Among 17 films that contain germanium, the one with a minimum direct gap of 0.56 eV, within 0.10 eV, is sought. Candidates are calculated one after another with PBE, using CP2K. Values of mean nearest-neighbour distance from earlier calculations are available for all candidates and are given below.

| candidate | crystal structure | film | mean nearest-neighbour distance (Å) |
|---|---|---|---|
| Si4GeC(11-20) | P3m1 | 3.6 Å | 2.0539 |
| SiGeO4(010) | P2_12_12 | 9.4 Å | 1.7347 |
| ZrGeO4(001) | I4_1/a | 7.9 Å | 1.8565 |
| GePb(110) | zinc blende | 4.6 Å | 2.7880 |
| MgGeO3(10-11) | R-3 | 8.2 Å | 1.8800 |
| Al2Ge2O7(001) | C2/c | 4.6 Å | 1.7087 |
| TiGe2O6(001) | C2 | 17.6 Å | 1.7703 |
| TiGeO4(010) | Cmmm | 9.6 Å | 1.9057 |
| Ge6Sb2N4O3(110) | – | 9 Å, Sb at the surface | 1.9294 |
| HfGeO4(001) | I4_1/a | 5.2 Å | 1.8510 |
| GeO2(100) | P4_12_12 | 5.0 Å | 1.7772 |
| Ge2N2O(110) | – | 9 Å, N at the surface | 1.7879 |
| CdGeSnO4(010) | – | 10 Å, Ge at the surface | 2.1087 |
| SiGe2Pb(11-20) | P3m1 | 8.3 Å | 2.5040 |
| Si2Ge2SbN3O2(100) | – | 10 Å, Sb at the surface | 1.8208 |
| GeSnO4(010) | P2_1/c | 9.3 Å | 1.9196 |
| GeSnTeS(010) | Cm | 6.3 Å | 2.6182 |

In selecting candidates, use was made of the observation that films that contain germanium with a larger mean nearest-neighbour distance mostly have a smaller minimum direct gap, according to earlier results.

1. The first calculation, for GeSnO4(010), yields a minimum direct gap of 1.24 eV.
2. The value exceeds the target. The next candidate therefore has a larger mean nearest-neighbour distance: CdGeSnO4(010), at 2.1087 Å, which gives 1.98 eV.
3. The calculation for CdGeSnO4(010) moved the result away from the target, in contradiction to the rule of thumb. The mean nearest-neighbour distance alone does not decide the outcome, and further candidates are calculated. To lower the result, a candidate with a larger mean nearest-neighbour distance is selected: SiGe2Pb(11-20) (2.5040 Å), giving 0.59 eV.

Its value lies within the tolerance, and it is thus the crystal sought.